Goal: a volume per atom of 10.382 Å³ for Li2TaNbO6 (R3), within 0.020 Å³, by choice of pressure. The runs are done with PBEsol in VASP. The calculations can be set up for the following settings and no others: 0, 1.5, 3, 4.5 and 6 GPa.

Starting at 3 GPa gives 10.273 Å³. The value so far is too low. Since pressure lowers the volume per atom, the next run uses 1.5 GPa. It gives 10.389 Å³.

This meets the target of 10.382 Å³ within the tolerance, and the search stops. An interpolation between the runs places exactly 10.382 Å³ at about 1.59 GPa.